The task is to find the biaxial strain in the (001) plane that brings the in-plane stress of Ga2InSb3 (Imm2) to 1.381 GPa within 0.100 GPa. I use PET-MAD-S 1.6 in UPET 0.3.1 for each run. Runs are only possible at -2, -1, +1 and +2 %.

A first run at −2 % yields −1.433 GPa.

+1 % is the next setting I try, because the value is too low and more stretching needs more tensile stress. It yields 0.673 GPa.

From the last two points, a straight line gives roughly +2.0 %. The closest setting I can use is +2 %, and it gives 1.321 GPa.

That is within tolerance: +2 % gives 1.321 GPa. I made three runs to get here.

The table below lists every run I made, in the order I made them.

\begin{tabular}{lr}
\hline
strain (\%) & in-plane stress (GPa) \\
\hline
-2 & -1.433 \\
1 & 0.673 \\
2 & 1.321 \\
\hline
\end{tabular}